# Finding the share of Cd replaced by Hg at which CdS (rock salt) reaches a target refractive index at 589 nm

We look for the share of Cd replaced by Hg at which CdS (rock salt) has a refractive index at 589 nm of 3.32. A difference of 0.04 is allowed. The runs use mTASK in VASP. The crystal structures were relaxed beforehand with r2SCAN. The choice is limited to 0, 25, 50, 75 and 100 %. A run at a setting in between is not possible.

The first run, at 25 %, gives 2.70. The value is too low. We do not yet know the direction, so a second run is made at 50 %. The result is 2.84. The last step went the right way, but not far enough. So we go on to 75 %. It gives 3.07. This is closer, but still short of the target. The next run is at 100 %, further on. The result is 3.33. This is close enough to 3.32. The search ends after four runs. Between the runs, the exact value 3.32 lies at about 99.0 %.